### Tuning the lattice parameter a of TiRuS4 (Cmmm) by pressure

This experiment determines, with PBE in CP2K 2026.2, the pressure at which TiRuS4 (Cmmm) has a lattice parameter a within 0.010 Å of 7.876 Å. The available settings are limited to 0, 2.5, 5, 7.5 and 10 GPa, and each run uses one of these.

An initial run at 0 GPa returns 7.937 Å. At this stage the result is too high, and pressure usually shortens the lattice parameters. Setting 5 GPa is therefore run next. It gives 7.815 Å. Estimate (straight line through the last two runs): about 2.5 GPa. Next run at 2.5 GPa, nearest available. Result: 7.871 Å. The value is within the tolerance, which ends the search after three runs.